To identify which of 12 films that contain indium reaches an electron affinity of 3.835 eV within 0.040 eV, the electron affinity is calculated candidate by candidate with PBEsol as implemented in GPAW 26.7.0. For each candidate, the band gap obtained in earlier calculations is given in the table below.

```
candidate,crystal structure,film,band gap (eV)
InSb(110),zinc blende,11.6 Å,0.6
AlIn5N6(10-10),P31m,5.2 Å,0.3
InAs(10-10),wurtzite,11.1 Å,0.6
AlIn3As2P2(010),Cm,6.2 Å,0.4
AlInSbAs(11-20),P3m1,6.5 Å,0.7
AlGaInSb3(010),Imm2,4.4 Å,0.9
InTlS2(11-20),P6_3/mmc,3.8 Å,2.0
Al3InN4(010),Cm,6.4 Å,1.8
Ga3InP4(010),Cm,5.9 Å,0.4
InTlSe2(101),I4/mcm,7.8 Å,1.3
GaIn3Te4(100),I-42m,8.3 Å,0.4
AlIn2N3(010),Imm2,5.1 Å,0.2
```

For films that contain indium, it is known from earlier results that the electron affinity is mostly smaller where the band gap is larger. This relation served as a guide in the search.

1. The first crystal examined is GaIn3Te4(100), and its electron affinity is 4.562 eV.
2. To lower the result, a crystal with a larger band gap is selected: InTlSe2(101) (1.3 eV). Its calculation yields 3.660 eV.
3. A linear estimate from the two most recent results suggests a band gap of roughly 1.1 eV. The closest candidate left is AlGaInSb3(010), at 0.9 eV, which yields 3.844 eV.

This crystal is therefore the one that was sought, and the search was concluded after three runs.